## A target ionisation energy among films that contain oxygen

Among 15 films that contain oxygen, we look for one with an ionisation energy of 5.31 eV ± 0.20 eV. Candidates are calculated one by one with r2SCAN in VASP. Earlier calculations give the mean nearest-neighbour distance of each candidate:

| candidate | crystal structure | film | mean nearest-neighbour distance (Å) |
|---|---|---|---|
| NbAlO4(010) | P2_12_12 | 4.9 Å | 1.832 |
| Li5AlO4(010) | Pmmn | 6.4 Å | 1.809 |
| Ga2O3(0001) | R-3c | 9.0 Å | 1.878 |
| K2O(110) | antifluorite | 9.0 Å | 2.656 |
| CdO(001) | rock salt | 9.4 Å | 2.356 |
| LaLuO3(11-20) | P3m1 | 5.6 Å | 2.180 |
| ZrHfTi2O8(100) | Imm2 | 10.1 Å | 1.920 |
| BiPO4(001) | Cmcm | 3.6 Å | 1.648 |
| SiO2(110) | I-42d | 8.8 Å | 1.583 |
| NaReO4(001) | I4_1/a | 5.8 Å | 1.856 |
| NaLaO2(11-20) | R-3m | 7.2 Å | 2.268 |
| HfO2(001) | P4_2/mnm | 6.4 Å | 1.940 |
| GeO2(0001) | P3_221 | 7.6 Å | 1.753 |
| Bi2O3(010) | P2_1/c | 8.1 Å | 2.110 |
| GeSnO4(100) | P-42_1m | 6.9 Å | 1.884 |

For films that contain oxygen, a larger mean nearest-neighbour distance has mostly gone with a lower ionisation energy in earlier results, and the choice follows this.

The first candidate is GeO2(0001). Its ionisation energy comes out as 8.60 eV. Since the value is too high, the next candidate has a larger mean nearest-neighbour distance: NaLaO2(11-20), with 2.268 Å. Result: 3.84 eV. A straight line through the last two results puts the target at a mean nearest-neighbour distance of about 2.109 Å. Of those left, Bi2O3(010) (2.110 Å) is nearest and gives 5.28 eV. The search is over: this is the crystal sought. Total: three runs.